Goal: find the pressure at which the change in volume per atom of MgZnO2 (P3m1) reaches -4.7 %, within 0.2 %. Calculations with rigid-ion Morse in LAMMPS 22 Jul 2025 answer this. Runs are possible only at 2.5, 5, 7.5 and 10 GPa.

Starting at 5 GPa: -3.3 %. That is too high, and one run does not show which way to go, so a second run is made at 2.5 GPa. It gives -1.8 %. Drawing a straight line through the last two results puts the target near 7.3 GPa. Next run at 7.5 GPa, the nearest available, gives -4.8 %. Close enough to -4.7 %, and the search stops here.